This section describes a search among 10 crystals that contain arsenic for one whose minimum direct gap equals 0.33 eV, within 0.05 eV. Each candidate is calculated individually with LDA in CP2K. The table below lists the previously calculated volume per atom for each of the candidates.

| candidate | volume per atom (Å³) |
|---|---|
| Al4As3P (Amm2) | 21.719 |
| Al2GaAs2P (Imm2) | 21.451 |
| MgSiAs2 (Pna2_1) | 22.991 |
| AlGa3SbAs3 (Pmm2) | 23.630 |
| Sb2As2Te3S3 (Cm) | 25.239 |
| Al3GaSb2As2 (Cmm2) | 25.175 |
| Ca4As2O (I4/mmm) | 21.551 |
| AlIn2As3 (I-4m2) | 25.710 |
| CuAsPCl (P3m1) | 17.685 |
| Al2Ga2AsP3 (P3m1) | 20.421 |

In earlier results for crystals that contain arsenic, those with a larger volume per atom have mostly shown a smaller minimum direct gap. The search makes use of this relation when selecting candidates.

The first candidate is AlGa3SbAs3, whose minimum direct gap comes out as 0.43 eV. The target has been exceeded, which calls for a larger volume per atom. The next candidate is Al3GaSb2As2, with 25.175 Å³, and the result is 0.56 eV. The calculation for Al3GaSb2As2 moves the result away from the target. Since this contradicts the rule of thumb, the volume per atom cannot be the only relevant factor. The search proceeds with the remaining candidates. Since the result exceeds the target, the next candidate should have a larger volume per atom. AlIn2As3, at 25.710 Å³, is selected and yields 0.28 eV. This crystal meets the criterion, and no further candidates need to be examined.